The minimum direct gap of Si (I-43m) and the strain along [001] under uniaxial stress that delivers it

The aim here is to find the strain along [001] under uniaxial stress at which Si (I-43m) has a minimum direct gap of 1.318 eV, give or take 0.010 eV, using calculations with PBE in VASP. The choice is limited, as the calculations can be carried out only at 0, +1.2, +2.4 and +3.6 %.

The first run, at +1.2 %, gives 1.388 eV. Too high, then. Since one result says nothing about the direction of change, a further run follows at +2.4 %, producing 1.317 eV. The result is within the tolerance, so the search finishes after two runs. If we interpolate between the runs, the setting for exactly 1.318 eV is about +2.38 %.